We search for the share of S replaced by Te that gives Sn2SeS3 (Cm) a lattice parameter c of 6.580 Å within 0.040 Å. The lattice parameter c is calculated with PBE+D3(BJ) in VASP. Only the settings 0, 33.3, 66.7 and 100 % are available for calculation.

At 0 %, the first run yields 6.421 Å.

A value that is too low at the end of the range leaves only one direction open. This was the case for the first run. The next run used 66.7 %. The calculation gave 6.883 Å.

A straight line through the last two runs reaches the target at about 23 %. The nearest available setting is 33.3 %, which gives 6.600 Å.

This is within the tolerance. The search is complete.

All runs described above are collected in the following table in chronological order.

| share replaced (%) | c (Å) |
|---|---|
| 0 | 6.421 |
| 66.7 | 6.883 |
| 33.3 | 6.600 |